Which of 13 crystals of space group P3m1 has a minimum optical phonon frequency of 29 cm⁻¹, within 3 cm⁻¹? Calculations in UPET with PET-OMat-S answer this, one candidate after another. Earlier calculations give the bulk modulus of each candidate. The table lists them.

\begin{tabular}{lr}
\hline
candidate & bulk modulus (GPa) \\
\hline
HfTaVC3 & 267 \\
Hf3Al2W3C4 & 198 \\
Mn2NiSeS2 & 58 \\
Co2IN & 65 \\
Mg3HgS4 & 54 \\
Pd2RuMo3Si3 & 169 \\
Mn2TeSe & 35 \\
InNiAuSn & 86 \\
MgPbTeSe & 32 \\
Mn3Au2PtSb3 & 88 \\
NbMoCN & 304 \\
Ga3BiSbP & 46 \\
ScIn4SbAs5N & 46 \\
\hline
\end{tabular}

Earlier results for crystals of space group P3m1 show a pattern. Those with a higher bulk modulus mostly have a higher minimum optical phonon frequency. This guides our choice among them.

Mg3HgS4 is the first candidate. It gives a minimum optical phonon frequency of 35 cm⁻¹.

The value lies above the target. So the next candidate should have a lower bulk modulus. We take Mn2TeSe, whose bulk modulus is 35 GPa. The result is 42 cm⁻¹.

Mn2TeSe did not bring the value closer to the target. The rule of thumb fails in this case. So the bulk modulus does not settle everything. We go on with the search. Since the result is too high, the next candidate has a lower bulk modulus. It is MgPbTeSe, whose bulk modulus is 32 GPa. The calculation gives 30 cm⁻¹.

The result lies within the tolerance. So this is the crystal sought.